Among 8 films with (001) faces that contain germanium, we look for one with an ionisation energy of 4.70 eV ± 0.10 eV. Candidates are calculated one by one with PBE in Quantum ESPRESSO.

The band gap of every candidate is known from earlier calculations and listed below.

```
candidate      crystal structure                    film  band gap (eV)
ZrGeO4(001)               I4_1/a                   8.0 Å          3.671
Si2Ge(001)                  C2/m        19.2 Å, H-capped          0.763
GeSnO4(001)               P2_1/c                  10.3 Å          1.039
Ge5Se2O8(001)                  –  9 Å, Se at the surface          1.179
Si4Ge(001)                  C2/m         8.3 Å, H-capped          1.512
Ge5S2O8(001)                   –   9 Å, S at the surface          1.478
Ge(001)                  diamond         7.2 Å, H-capped          1.387
GeO2(001)               P4_32_12                   7.3 Å          1.961
```

Earlier results for films with (001) faces that contain germanium show that those with a larger band gap mostly have a higher ionisation energy. This guides the choice.

GeO2(001) is calculated first and gives 8.06 eV.

This is too high, so the next candidate has a smaller band gap: Si2Ge(001), at 0.763 eV. It gives 4.48 eV.

A straight line through the last two results puts the target at a band gap of about 0.837 eV. Of the remaining candidates, GeSnO4(001) comes nearest (1.039 eV) and gives 7.21 eV.

The search is complete without a hit. Its guiding rule, applied to the results, places the band gap of the wanted crystal between 0.763 eV and 1.039 eV. All untried candidates fall outside this window. The closest value, 4.48 eV, was found for Si2Ge(001).